**Finding the number of layers at which MoSe2 (P6_3/mmc) reaches a given band gap**

At which number of layers does the band gap of MoSe2 (P6_3/mmc) come to 1.472 eV, to within 0.030 eV? We answer this question with LDA calculations in SIESTA 5.4.2. Before these calculations, the structures were relaxed with a different method, r2SCAN+rVV10. Calculations are available only at the following settings: 1, 2, 3 and 5 layers.

A first calculation at 3 layers gives a value of 1.046 eV. The value falls short of the target, but one run does not tell us which way to proceed. We therefore try 1 layer, which gives 1.486 eV. This agrees with the target within the tolerance, and the search concludes.